The task is to determine the biaxial strain in the (001) plane at which the volume per atom of Y2C3N6 (C2/m) reaches 12.49 Å³, within 0.04 Å³. This is addressed by calculations with PET-OMAD-S in UPET. Calculations are available only at the following settings: -4.5, -3, -1.5 and 0 %.

The first run, at -4.5 %, gives 11.61 Å³.

The value so far is too low. Since stretching a crystal usually gives it more volume, the next run uses -3 %, which gives 11.90 Å³.

Using a linear estimate from the last two runs, the target lies at about +0.1 %. The nearest available setting, 0 %, gives 12.50 Å³.

The target of 12.49 Å³ is met at 0 %, with 12.50 Å³, after three runs.